The search covers 12 crystals of three elements, with a target density of 1.7 g/cm³ and a tolerance of 0.3 g/cm³. The density of one candidate at a time is calculated with PBE in the unnamed code. The candidates and their known mean atomic mass are as follows.

```
candidate,structure,mean atomic mass (u)
Co5RuSi6,P4/mmm,47.0
Sc2Ga5As,P4/nmm,64.2
GaInSe,P-6m2,87.8
CdTeSe3,R3m,95.4
Lu6ReO12,R-3,75.2
ZnPbF,Pmmn,97.2
Sn2Sb2Te,P6/mmm,121.7
LuTlAu4,P4/mmm,194.5
LiMgCl,P6_3mc,22.2
Al3BSb2,Cmc2_1,55.9
TlRuS3,cubic perovskite,80.3
ScHf4N,P4/mmm,128.8
```

Among crystals of three elements, those with a higher mean atomic mass have mostly had a higher density in earlier results, and the search uses this as a guide. The calculation for GaInSe, chosen first, gives a density of 5.5 g/cm³. This is above the target, so the next candidate has a lower mean atomic mass: LiMgCl, with a mean atomic mass of 22.2 u. It gives 1.5 g/cm³. This crystal therefore meets the criterion, and the search stops after two runs.